For LiCoO2 (R-3m), the isotopically pure lattice thermal conductivity at 300 K depends on the biaxial strain in the (10-10) plane. Runs with PBEsol in Quantum ESPRESSO 7.5 are used to find where it equals 31.5 W/(m K), within 0.5 W/(m K). The available runs are limited to -3, -2, -1 and 0 %.

The search starts at -3 %, where the value is 37.6 W/(m K). With the first run at the edge of the range and its value too high, one side of the range is closed. The next run is at -1 %. Its value is 31.4 W/(m K). With this result the target is met within the tolerance. In total the search took two runs.